Out of 13 crystals that contain mercury, which one has a bulk modulus of 19.54 GPa, to within 2.00 GPa? I calculated the candidates one by one with PET-OMat-S in UPET.

The table below lists the mean nearest-neighbour distance of each candidate, as known from earlier calculations.

```
candidate            mean nearest-neighbour distance (Å)
BeHgS2 (R3m)                                        2.21
MgCdHg2Te3S (Aem2)                                  2.70
CdHg5S6 (P31m)                                      2.59
Hg8Te3Se4S (P3m1)                                   2.73
Cd5Hg3Se4S4 (R3m)                                   2.62
GdAgHgPt (F-43m)                                    3.03
Zn3Cd2HgS6 (P1)                                     2.41
Hg2Re2O7 (Fd-3m)                                    2.04
ZnCd2Hg2Te5 (Imm2)                                  2.82
Li3Hg (Fm-3m)                                       2.83
Cs2HgPbBr6 (P4/mmm)                                 3.09
Hg8Te3SeS4 (P3m1)                                   2.65
ZnCdHgTe3 (Cc)                                      2.75
```

Earlier results show that, for crystals that contain mercury, those with a larger mean nearest-neighbour distance mostly have a lower bulk modulus. The choice of candidates follows this.

For the first calculation I took Li3Hg. The result is 24.90 GPa.

Too high, so the next choice is GdAgHgPt, whose mean nearest-neighbour distance is larger at 3.03 Å. The result is 81.00 GPa.

The rule of thumb fails for GdAgHgPt, whose result is further off. The mean nearest-neighbour distance is only part of the picture, so the search continues. Since the result is too high, I moved to a crystal with a larger mean nearest-neighbour distance, namely Cs2HgPbBr6 (3.09 Å), which gives 19.43 GPa.

With this result the crystal counts as a match for 19.54 GPa, and no further candidates need to be checked.